Volume per atom of InP (rock salt) versus share of In replaced by Ga: search for a target value

Target: a volume per atom of 19.74 Å³ for InP (rock salt), within 0.20 Å³. The share of In replaced by Ga is varied, and each run is calculated with PET-MAD-S 1.6 in UPET. Calculations are available only at 0, 25, 50, 75 and 100 %.

We start at 100 % and obtain 16.69 Å³. With the value of the first run too low at the extreme setting, the search can proceed in one direction only. It continues with 50 %, giving 18.89 Å³. A linear estimate from the last two runs gives about 31 %. The closest setting available is 25 %, which yields 19.83 Å³. The target of 19.74 Å³ is reached at 25 %, with 19.83 Å³, after three runs.